# Screening films with (11-20) faces that contain arsenic for a chosen electron affinity

The question is which of 8 films with (11-20) faces that contain arsenic has an electron affinity of 4.19 eV within 0.03 eV. To answer it, we calculate the electron affinity with r2SCAN+D3(BJ) in VASP, taking the candidates one by one. The geometries entering these calculations come from a prior relaxation with PBEsol. The following table summarises the band gap for all candidates, as obtained in earlier calculations.

| candidate | crystal structure | film | band gap (eV) |
|---|---|---|---|
| Cd4AsPCl2(11-20) | – | 9 Å, As at the surface | 1.2 |
| In3As2N(11-20) | P3m1 | 6.0 Å | 0.6 |
| Al5Sb4As(11-20) | R3m | 8.6 Å | 1.0 |
| AlAs(11-20) | wurtzite | 4.0 Å | 2.3 |
| AlInAsP(11-20) | P3m1 | 8.2 Å | 2.0 |
| Al3As2P(11-20) | P3m1 | 5.9 Å | 0.5 |
| AlGaAsN(11-20) | R3m | 7.1 Å | 0.7 |
| Ga3In2As5(11-20) | R3m | 8.2 Å | 1.3 |

Among films with (11-20) faces that contain arsenic, a larger band gap has mostly gone together with a smaller electron affinity in earlier results. We use this trend to decide which candidate to try next.

Beginning with In3As2N(11-20), we find an electron affinity of 4.49 eV. Since the result is too high, Al5Sb4As(11-20) comes next. Its band gap of 1.0 eV is larger. The calculation gives 4.20 eV. Since this is within the tolerance of the target, this crystal is the one we were looking for.